The ionisation energy is to be calculated with PBEsol in VASP, one crystal at a time, until one of 10 films with (100) faces is found with a value of 6.5 eV, within 0.1 eV. Earlier calculations give the mean nearest-neighbour distance for every candidate, as the following table shows.

| candidate | crystal structure | film | mean nearest-neighbour distance (Å) |
|---|---|---|---|
| In2BSb3(100) | Imm2 | 8.4 Å | 2.45 |
| GeSnO4(100) | I-4m2 | 5.8 Å | 1.89 |
| Li3Al2GaO6(100) | C2/m | 8.7 Å | 1.87 |
| YAgTe2(100) | P-42_1m | 10.4 Å | 2.80 |
| AlIn2N3(100) | Cmc2_1 | 15.3 Å | 1.97 |
| RbAuS(100) | Cmcm | 6.6 Å | 2.62 |
| GaAlSb2(100) | P-4m2 | 19.6 Å | 2.65 |
| Zn2AgBO4(100) | I-42m | 7.1 Å | 1.69 |
| BaCdSbF(100) | P4/nmm | 9.1 Å | 2.68 |
| Zn3Se2S(100) | Cmc2_1 | 11.7 Å | 2.34 |

The choice of candidates is guided by a trend seen in earlier results for films with (100) faces: where the mean nearest-neighbour distance is larger, the ionisation energy is mostly lower.

Candidate 1 is In2BSb3(100), giving 4.5 eV.

The value is too low. We move to a smaller mean nearest-neighbour distance and take Zn2AgBO4(100) (1.69 Å), which gives 6.5 eV.

The result matches the target of 6.5 eV within the tolerance, and this crystal is the one sought. The search ends after two runs.